### Search for a prescribed energy above the bulk among sheets that contain bismuth

Which of 10 sheets that contain bismuth has an energy above the bulk of 0.37 J/m², within 0.01 J/m²? We calculate the energy above the bulk one candidate at a time with PBE+D3(BJ) in the unnamed plane-wave code.

Each candidate's layer spacing, taken from earlier calculations, is listed in the table.

| candidate | form | layer spacing (Å) |
|---|---|---|
| LiBiBr2Cl2 | 5 layers | 4.96 |
| CaBiS2F | 2 layers | 13.75 |
| InBi2SbTe4S2 | 2 layers | 9.70 |
| InBi4SbTe9 | 2 layers | 10.09 |
| BiSbTe3 | 3 layers | 10.10 |
| Bi4SeS5 | 3 layers | 9.24 |
| Bi2Se3 | 2 layers | 9.53 |
| Bi4Sb2Te9 | 2 layers | 10.14 |
| BiSbTeSe2 | 3 layers | 9.64 |
| InBiSe3 | 2 layers | 9.36 |

The choice is guided by earlier results for sheets that contain bismuth: those with a larger layer spacing mostly have a higher energy above the bulk.

We start with CaBiS2F, whose energy above the bulk comes out as 0.66 J/m². The value is too high. Bi4SeS5, with a smaller layer spacing (9.24 Å), gives 0.37 J/m². This crystal meets the target of 0.37 J/m², ending the search after two runs.